The aim was to find the biaxial strain in the (001) plane at which the density of MgGa2Se2S2 (C2) reached 3.665 g/cm³, within 0.005 g/cm³. Each run was a CHGNet 0.3.0 calculation in the chgnet package. The settings open to the runs were limited to 0, +0.75, +1.5 and +2.25 %.

A first run was made at 0 %, giving 3.699 g/cm³.

The value so far was too high. Since stretching a crystal usually lowers its density, the next run used +1.5 %, which gave 3.634 g/cm³.

From the last two runs, a linear estimate placed the target near +0.78 %. The closest setting that could be used was +0.75 %, where the value was 3.667 g/cm³.

The result matched the target of 3.665 g/cm³ within the tolerance, and no further runs were made.